### Which biaxial strain in the (001) plane gives SrTi2PbO6 (P4/mmm) the density I want

The question here is which biaxial strain in the (001) plane gives SrTi2PbO6 (P4/mmm) a density of 6.60 g/cm³, within 0.01 g/cm³. I calculated it with MACE-MPA-0 in MACE 0.3.16. The only settings available for runs are -3, -2, -1 and 0 %.

I began with 0 % and got 6.51 g/cm³. The result so far is too low. Since stretching a crystal usually lowers its density, I moved to -2 %, which gives 6.68 g/cm³. From a linear estimate over the last two runs, the target should be near -1.1 %. The nearest setting I can use is -1 %: 6.60 g/cm³. That is close enough to 6.60 g/cm³, so I ended the search here.